Using the unnamed code with r2SCAN, we looked for the biaxial strain in the (001) plane at which YIr2 (cubic Laves) attains a density of 14.808 g/cm³, accepting results within 0.010 g/cm³. Runs are available at -1.5, -1, -0.5 and 0 % and at no other settings.

A first run at 0 % returns 14.676 g/cm³. The value so far is too low. Since stretching a crystal usually lowers its density, the next run moved to -0.5 %, which gave 14.744 g/cm³. From a straight line through the last pair of results, the target should be reached near -0.97 %. The nearest setting available to us is -1 %, and it yields 14.813 g/cm³. The result falls within the tolerance, so this setting is the one we keep.